## Search over pressure for a chosen lattice thermal conductivity at 300 K of Ca2PI (R-3m)

At which pressure does the lattice thermal conductivity at 300 K of Ca2PI (R-3m) come to 4.31 W/(m K), within 0.20 W/(m K)? This was determined from PET-OMat-S calculations in UPET. Runs can only be performed at the following settings: 0, 2, 4 and 8 GPa.

The initial run was done at 2 GPa and yields 3.29 W/(m K). Because the value lies below the target and the direction is unknown after one run, a run at 0 GPa followed. It gives 2.33 W/(m K). A linear estimate from the last two runs puts the target at about 4.1 GPa. The closest setting available, 4 GPa, was used and gives 4.36 W/(m K). With this, the tolerance is satisfied and the search was stopped.